Target: band gap of Na3Sb (P6_3/mmc) at 0.60 eV ± 0.03 eV. Variable: pressure. Method PBEsol, program unnamed. Runs are available only at -1, 0, 0.3, 0.7, 1.5, 3, 5, 7.5 and 10 GPa.

Start at 0 GPa. Result: 0.43 eV. Below target, direction unknown from one point. Second run at 0.3 GPa gives 0.46 eV. A line through the last two results gives about 1.70 GPa. Nearest setting is 1.5 GPa, result 0.59 eV. That meets the tolerance. No further runs needed.